## Choice of pressure for a set lattice parameter c of Al2GaInSbAs3 (P2_1)

Which pressure gives Al2GaInSbAs3 (P2_1) a lattice parameter c of 11.721 Å? The tolerance is 0.020 Å. Runs with PET-MAD-S 1.6 in UPET settle this. Runs are available only at the following settings: 0, 1.5, 3, 4.5 and 6 GPa.

The search starts at 3 GPa. The value there is 11.639 Å.

The value so far is too low. It is known that pressure usually shortens the lattice parameters. The next setting is chosen on the side this points to. That setting is 1.5 GPa. It gives 11.723 Å.

The tolerance is met. The search is complete after two runs.

Interpolation between the runs puts exactly 11.721 Å at about 1.54 GPa.